Choice of a crystal with a prescribed band gap from crystals of space group P-4m2

The question here is which of 9 crystals of space group P-4m2 has a band gap of 0.8 eV, within 0.1 eV. I calculated the band gap for one candidate at a time with PW91 in GPAW 26.7.0. The formation energy of each candidate is known from earlier calculations and is listed in the following table.

```
candidate	formation energy (eV/atom)
GaAlP2	-0.5508
Zr3HfO8	-3.4874
Zr3HfS8	-1.3817
GaAlN2	-0.9138
Si3Sn	0.1248
GaAlSb2	-0.1938
GaBP2	-0.1998
GaAlAs2	-0.4380
Zr3HfSe8	-1.1003
```

In earlier results for crystals of space group P-4m2, those with a higher formation energy mostly had a smaller band gap. I relied on this when choosing the next candidate.

A first calculation for GaAlN2 gave 2.6 eV.

To bring the value down, I chose GaAlSb2, whose formation energy is higher at -0.1938 eV/atom. Its result was 0.4 eV.

From the last two results, a linear estimate pointed to a formation energy of about -0.3247 eV/atom. Among the remaining candidates, GaAlAs2 was closest, with -0.4380 eV/atom, and its result was 0.8 eV.

Its value matches the target of 0.8 eV within the tolerance, so this is the crystal I was looking for.